The study seeks the biaxial strain in the (001) plane at which BAs (zinc blende) has a mean nearest-neighbour distance of 2.07 Å, within 0.01 Å. We run PET-OMat-S in UPET 0.3.1 to find it. Runs are available at -1.5, 0, +1.5 and +3 % and at no other setting.

The first run, at 0 %, gives 2.09 Å.

With the value too high, the study turns to the side that the physics favours, because stretching a crystal usually moves its atoms apart. It runs −1.5 % and obtains 2.07 Å. That meets the target of 2.07 Å within the tolerance, and the search stops after two runs.